**Which of the crystals of four elements has the wanted formation energy**

The question is which of 12 crystals of four elements reaches a formation energy of -2.23 eV/atom, to within 0.10 eV/atom. Each candidate is calculated separately with MACE-MPA-0, using MACE.

Before choosing, we collect what is already known. Earlier calculations provide the volume per atom for each candidate:

| candidate | structure | volume per atom (Å³) |
|---|---|---|
| Al7BSb4As4 | Pm | 25.284 |
| BaFe2BiP | I4mm | 21.327 |
| Ti4TaAl9Mo2 | Pmmm | 15.750 |
| GaCd2AgO4 | Ama2 | 15.581 |
| ZrSiGe2O6 | Amm2 | 13.426 |
| NiCu4AgSn2 | Amm2 | 15.023 |
| TiNbVN3 | C2/c | 9.683 |
| LuGa2InO6 | P-3m1 | 12.046 |
| Ca2TiPbO6 | I4/m | 13.021 |
| PaBa2YO6 | Fm-3m | 17.487 |
| NiPdPt2Si4 | Pm | 14.360 |
| Sc2Hf3PC4 | R3m | 13.707 |

For crystals of four elements, earlier results give a useful rule: when the volume per atom is larger, the formation energy is mostly higher too. The choice below follows this rule.

The first calculation is for Ti4TaAl9Mo2 and gives -0.34 eV/atom. Too high. Following the rule of thumb, we pick LuGa2InO6, with a smaller volume per atom of 12.046 Å³. The result is -2.41 eV/atom. From the last two results, a straight line points to a volume per atom near 12.368 Å³. Ca2TiPbO6 is nearest among those left, with 13.021 Å³, and gives -2.52 eV/atom. The result for Ca2TiPbO6 moved away from the target, against the rule of thumb. So the volume per atom does not decide everything. The search continues. To raise the result, we choose a larger volume per atom. The candidate NiPdPt2Si4 (14.360 Å³) gives -0.61 eV/atom. Linear estimate: a volume per atom of about 13.224 Å³. Nearest candidate left: ZrSiGe2O6, with 13.426 Å³. Result: -2.26 eV/atom. So the answer is ZrSiGe2O6, with -2.26 eV/atom, found after five runs.